Which of 16 crystals of space group P-3m1 has a band gap of 1.709 eV, within 0.070 eV? To find out, we calculate the band gap of one candidate after another with r2SCAN+D3(BJ) in GPAW. Known values of the mean atomic mass for the candidates are collected in this table.

```json
[
  {"candidate": "HfSnSe4", "mean atomic mass (u)": 102},
  {"candidate": "HfSnS4", "mean atomic mass (u)": 71},
  {"candidate": "TaPtSe4", "mean atomic mass (u)": 115},
  {"candidate": "ZrPt3S8", "mean atomic mass (u)": 78},
  {"candidate": "CaH2O2", "mean atomic mass (u)": 15},
  {"candidate": "PtSnSe4", "mean atomic mass (u)": 105},
  {"candidate": "TiSnSe4", "mean atomic mass (u)": 80},
  {"candidate": "VSn3Se8", "mean atomic mass (u)": 87},
  {"candidate": "In2CdSnO6", "mean atomic mass (u)": 56},
  {"candidate": "ZrSnSe4", "mean atomic mass (u)": 88},
  {"candidate": "ZrSnTe4", "mean atomic mass (u)": 120},
  {"candidate": "NbWSe4", "mean atomic mass (u)": 99},
  {"candidate": "Pt2SnSe6", "mean atomic mass (u)": 109},
  {"candidate": "GaInS2", "mean atomic mass (u)": 62},
  {"candidate": "TiN2O6F2", "mean atomic mass (u)": 19},
  {"candidate": "ZrHf3S8", "mean atomic mass (u)": 74}
]
```

Since earlier results for crystals of space group P-3m1 show that a higher mean atomic mass mostly goes with a smaller band gap, the mean atomic mass serves as a guide in this search.

We start with VSn3Se8, which gives 0.000 eV.

This is too low, so a crystal with a lower mean atomic mass is next: In2CdSnO6, whose mean atomic mass is 56 u. It gives 0.000 eV.

Since the value is too low, the next candidate is CaH2O2, with a lower mean atomic mass of 15 u. Its result is 5.029 eV.

That is above the target, so we choose TiN2O6F2, whose mean atomic mass of 19 u is higher. It gives 1.671 eV.

It matches the target of 1.709 eV within the tolerance, and the search stops after four runs.